### Adjusting biaxial strain in the (001) plane to obtain a given density for VCrB7C (Pm)

Aim: the biaxial strain in the (001) plane that brings the density of VCrB7C (Pm) to 4.262 g/cm³, within 0.008 g/cm³. Method: WC in SIESTA. My calculations are restricted to the settings 0, +0.75, +1.5 and +2.25 %, so I cannot evaluate any value in between.

I start at 0 %. The result is 4.317 g/cm³.

So far the value is too high. It is known that stretching a crystal usually lowers its density. I therefore choose +0.75 % as the next setting and obtain 4.260 g/cm³.

The result lies within the tolerance. I end the search after two runs.

Interpolated between the runs, the value of exactly 4.262 g/cm³ lies at about +0.724 %.